Problem: among 12 crystals of three elements, find one with a volume per atom within 0.600 Å³ of 21.979 Å³. Method: PBEsol+D3, in SIESTA, calculating one candidate after another.

The mean atomic mass is already known for every candidate, as listed below.

```
candidate          mean atomic mass (u)
Sb4Se3S3 (Cm)                     82.01
Al5InP6 (P31m)                    36.30
NaHS (P2_1/m)                     18.69
CsPb2Cl5 (I4/mcm)                 90.57
Al2AsP (P-4m2)                    39.96
CsNa2As (Heusler)                 63.45
BaSrO4 (I422)                     48.16
KTlO2 (Fd-3m)                     68.87
ZnCdTe2 (P3m1)                   108.25
Al4Sb3As (I-42m)                  68.52
In3AsP2 (Imm2)                    80.22
Cs2SnI6 (Fm-3m)                  127.33
```

For crystals of three elements, earlier results suggest that the volume per atom tends to be larger when the mean atomic mass is higher. We let this guide the search.

1. For the first candidate, ZnCdTe2, we obtain a volume per atom of 30.924 Å³.
2. This is too high, so we turn to a crystal with a lower mean atomic mass: Al4Sb3As, with 68.52 u. It gives 27.535 Å³.
3. Since the value is too high, we look for a lower mean atomic mass. Al2AsP, at 39.96 u, gives 21.669 Å³.

We have found the crystal we were looking for, which ends the search.